## Determination of the share of Ga replaced by Al at which GaInN2 (Cm) attains a specified effective electron mass

This entry documents a search for the share of Ga replaced by Al at which GaInN2 (Cm) attains an effective electron mass of 0.158 mₑ (tolerance 0.005 mₑ), using PBEsol in Quantum ESPRESSO 7.5. Calculations are available only at the following settings: 0, 33.3, 66.7 and 100 %.

The search begins at 66.7 %, where the result is 0.133 mₑ. Being too low, the result calls for a second run. With no direction known from one run, 0 % is chosen, giving 0.063 mₑ. A straight line through the last two runs reaches the target at about 91 %. The nearest available setting is 100 %, which gives 0.160 mₑ. With 0.160 mₑ at 100 %, the target of 0.158 mₑ is met. In total, three runs were required.

For reference, every run described above is collected in the table below, in chronological order.

```
share replaced (%)  electron mass (mₑ)
66.7                             0.133
0                                0.063
100                              0.160
```